## Finding the strain along [100] under uniaxial stress that gives SmZnSi (P4/nmm) a target volume per atom

The question is at which strain along [100] under uniaxial stress the volume per atom of SmZnSi (P4/nmm) reaches 20.16 Å³, within 0.01 Å³. I approached it with SevenNet-0 calculations in SevenNet. Runs are possible at -4.5, -3, -1.5 and 0 % and at no other settings.

At 0 %, the calculation gives 20.26 Å³. Because stretching a crystal usually gives it more volume, and the current value is too high, the appropriate next step is -1.5 %. The run there gives 20.21 Å³. Linearly, the target would be reached at about -3.0 %. The nearest setting available is -3 %, and it yields 20.16 Å³. This meets the target within the tolerance. The search is complete after three runs.